The question is this. At what biaxial strain in the (0001) plane does the density of PtSn (NiAs type) reach 13.563 g/cm³, within 0.030 g/cm³? We answer it with PBEsol calculations in VASP. Bear in mind that the runs are limited to -3.6, -2.4, -1.2 and 0 %.

The first run is at 0 %. It gives 12.999 g/cm³. The result so far is too low. Physics gives a guide here: stretching a crystal usually lowers its density. Following it, we choose -1.2 % and obtain 13.217 g/cm³. A linear estimate from the last two points puts the target near -3.1 %. We run at -3.6 %, the closest setting on offer, and get 13.583 g/cm³. The target is met, so the search finishes.